Screening crystals that contain cadmium by volume per atom

This search runs through 13 crystals that contain cadmium, one calculation at a time, until one has a volume per atom of 35.75 Å³, within 1.00 Å³. All calculations use PET-OMat-S+D3(BJ) in UPET 0.3.1. The mean atomic mass needs no new calculation, since it is known for every candidate. Here it is.

| candidate | mean atomic mass (u) |
|---|---|
| CdS (NiAs type) | 72 |
| CdI2 (P-3m1) | 122 |
| CdS (zinc blende) | 72 |
| CdHg3Br8 (P-42m) | 113 |
| Cs2Cd3P2Se (P6/mmm) | 93 |
| Cs4CdAsP (R3m) | 107 |
| ScZnCdCuS4 (I-4) | 52 |
| Cd6Te4SeS (P3) | 108 |
| ZnCdO2 (P3m1) | 52 |
| Cd7Se2S5 (R3m) | 79 |
| Cd2TeSe (R3m) | 108 |
| Cd3HgSeS3 (P3m1) | 89 |
| CdHgCl4 (C2/m) | 76 |

Previous results for crystals that contain cadmium point to a pattern. Those with a higher mean atomic mass tend to have a larger volume per atom, and this pattern steers the search. We start with Cd3HgSeS3. Its volume per atom is 26.23 Å³. Since the value falls short, the search moves to Cd6Te4SeS, whose mean atomic mass of 108 u is higher. It gives 31.93 Å³. Following a straight line through the latest pair of results gives a mean atomic mass of about 121 u. At 122 u, CdI2 is the closest candidate left, and it gives 35.73 Å³. With this, the target of 35.75 Å³ is met within the tolerance, and the search among the crystals is over.